# Finding a crystal with a given effective electron mass among crystals of four elements

The task is to find, among 14 crystals of four elements, one with an effective electron mass of 0.470 mₑ to within 0.070 mₑ. I run LDA in Quantum ESPRESSO 7.5 for one candidate after another. For the structures, I used the result of a relaxation with r2SCAN done before these runs. The band gap of each candidate is known from earlier calculations and is listed below.

\begin{tabular}{lrr}
\hline
candidate & structure & band gap (eV) \\
\hline
YScIn2N4 & P4mm & 0.5 \\
ZrHfTiO6 & P3m1 & 1.8 \\
Hf2Si2SO7 & Cm & 3.3 \\
ZnH2SO5 & P-1 & 4.4 \\
Ba2HfTiO6 & P4mm & 2.4 \\
Ca2H3NO6 & P-62m & 2.8 \\
Ba2H3NO6 & P-62m & 2.7 \\
AlGa4In3N8 & Pm & 0.8 \\
Si2Sn2SO7 & Cm & 0.9 \\
Mg3Cd3Te5Se & P3m1 & 0.5 \\
CsPbI2Br & P4/mmm & 1.3 \\
LiPbBO4 & I-4 & 1.4 \\
CuSeCN & P6\_3mc & 1.7 \\
MgSc4ZnSe8 & F-43m & 0.4 \\
\hline
\end{tabular}

Earlier results for crystals of four elements show that those with a larger band gap mostly have a larger effective electron mass. I use this to choose the next candidate.

For Mg3Cd3Te5Se, the first candidate, the effective electron mass comes out as 0.098 mₑ. Since this falls short, the next candidate should have a larger band gap. I choose Si2Sn2SO7, at 0.9 eV, and get 0.314 mₑ. A linear estimate from the last two results gives a band gap of roughly 1.2 eV. The closest remaining candidate is CsPbI2Br (1.3 eV), which yields 0.166 mₑ. The result for CsPbI2Br moved away from the target, against the rule of thumb, so the band gap is not all that counts. I continue the search. Since the value is too low, I chose CuSeCN, with a band gap of 1.7 eV, which is larger. The result is 0.446 mₑ. This crystal meets the target, and I end the search.